Biaxial strain in the (10-10) plane as a control parameter for the mean nearest-neighbour distance of Ta6CN2 (P312)

This protocol describes a search for the biaxial strain in the (10-10) plane at which the mean nearest-neighbour distance of Ta6CN2 (P312) equals 2.163 Å within 0.003 Å. All runs use PBE in VASP 6.6.1. In this protocol, the allowed settings are fixed to -1.6, -0.8, 0, +0.8 and +1.6 %. Intermediate settings cannot be run.

At 0 %, the first calculation gives 2.171 Å.

Known from physics: stretching a crystal usually moves its atoms apart. With the current value too high, the search moves to −0.8 % and obtains 2.156 Å.

Since −0.8 % and 0 % are adjacent settings and their results lie on opposite sides of the target of 2.163 Å, the search cannot go further. Neither is close enough. Of the two, −0.8 % comes nearer, giving 2.156 Å. Drawing a straight line between the two results, the target would lie at about −0.43 %.